## Setting the band gap of CaSe (rock salt) by biaxial strain in the (001) plane

The band gap of CaSe (rock salt) depends on the biaxial strain in the (001) plane. Target: 2.144 eV, tolerance 0.006 eV. Each run is a PBE+D3 calculation in SIESTA. The calculations cover -1, 0, +1 and +2 %. No other settings are available.

We begin at 0 % and get 2.194 eV. The value is above target. To find the direction, we run at +1 %. Result: 2.227 eV. A linear estimate puts the target near -1.5 %. The run at -1 %, the nearest available, gives 2.147 eV. That meets the target of 2.144 eV within the tolerance. No further runs are needed.